Which of 14 films that contain gallium has a band gap of 1.175 eV, within 0.060 eV? We calculate the band gap one candidate at a time with PBEsol in VASP. Earlier calculations give the mean nearest-neighbour distance for each candidate, as the table lists.

<table>
<tr><th>candidate</th><th>crystal structure</th><th>film</th><th>mean nearest-neighbour distance (Å)</th></tr>
<tr><td>Ta6Ga2InC3(10-10)</td><td>–</td><td>8 Å, In at the surface</td><td>2.3075</td></tr>
<tr><td>GaP(10-10)</td><td>wurtzite</td><td>6.6 Å</td><td>2.2957</td></tr>
<tr><td>Ca2GaAg(010)</td><td>Amm2</td><td>6.1 Å</td><td>2.8664</td></tr>
<tr><td>Zn3Ga2(10-10)</td><td>–</td><td>12 Å, Ga at the surface</td><td>2.6205</td></tr>
<tr><td>AlGa2N3(11-20)</td><td>P3m1</td><td>6.3 Å</td><td>1.8560</td></tr>
<tr><td>GaSb(100)</td><td>I-4m2</td><td>16.3 Å</td><td>2.7976</td></tr>
<tr><td>Al3GaSb4(11-20)</td><td>R3m</td><td>8.7 Å</td><td>2.6544</td></tr>
<tr><td>GaInAs2(100)</td><td>Pmn2_1</td><td>12.4 Å</td><td>2.4847</td></tr>
<tr><td>Al3GaP4(010)</td><td>Cm</td><td>5.8 Å</td><td>2.3299</td></tr>
<tr><td>GaInCu2O4(11-20)</td><td>P-3m1</td><td>6.3 Å</td><td>1.8659</td></tr>
<tr><td>Y2Al4Ga3N9(010)</td><td>–</td><td>14 Å, Y at the surface</td><td>1.9316</td></tr>
<tr><td>GaBSb2(11-20)</td><td>P3m1</td><td>7.9 Å</td><td>2.3463</td></tr>
<tr><td>Ga2InAu2(0001)</td><td>P6_3/mmc</td><td>6.4 Å</td><td>2.5957</td></tr>
<tr><td>ScTaAlGa(110)</td><td>–</td><td>7 Å, Al at the surface</td><td>2.7201</td></tr>
</table>

Earlier results for films that contain gallium show that those with a larger mean nearest-neighbour distance mostly have a smaller band gap, and this guides the choice.

Our first calculation, for GaInAs2(100), yields a band gap of 0.897 eV.

To bring the value up, we take Al3GaP4(010), a crystal with a smaller mean nearest-neighbour distance of 2.3299 Å. The result is 1.163 eV.

This is the crystal in question, and the search ends after two runs.